### The minimum direct gap of crystals that contain lead and a search for a target value

The task is to find which of 10 crystals that contain lead comes to a minimum direct gap of 0.708 eV, allowing 0.080 eV. The candidates are calculated with revTPSS in VASP 6.6.1, one at a time. For each candidate, the volume per atom has been calculated before, and the values are given in the table below.

| candidate | volume per atom (Å³) |
|---|---|
| SnPb4Te5 (I4/mmm) | 33.69 |
| HgPb4Te4Se (R3m) | 31.78 |
| PbTiO3 (cubic perovskite) | 12.32 |
| Zn2Hg2PbS5 (Imm2) | 24.39 |
| BaSn2PbO6 (I4mm) | 14.04 |
| CdPbSeS (R3m) | 24.44 |
| ZrSnPb2O6 (R3m) | 14.38 |
| PbZrO3 (P4mm) | 14.65 |
| PbAs2O6 (P-31m) | 12.85 |
| Pb3Te2Se (P-3m1) | 32.33 |

Among crystals that contain lead, the minimum direct gap has mostly been found to decrease as the volume per atom becomes larger in earlier results, so this helped decide which candidate to try next.

PbTiO3 is calculated first, with a result of 1.653 eV.

The value is too high. The next choice is therefore Zn2Hg2PbS5, which has a larger volume per atom of 24.39 Å³, and its result is 1.306 eV.

Since the result is above the target, a crystal with a larger volume per atom is chosen next. This is Pb3Te2Se, whose volume per atom is 32.33 Å³, and it gives 0.673 eV.

The result is within the tolerance, which means this crystal is the answer, found after three runs.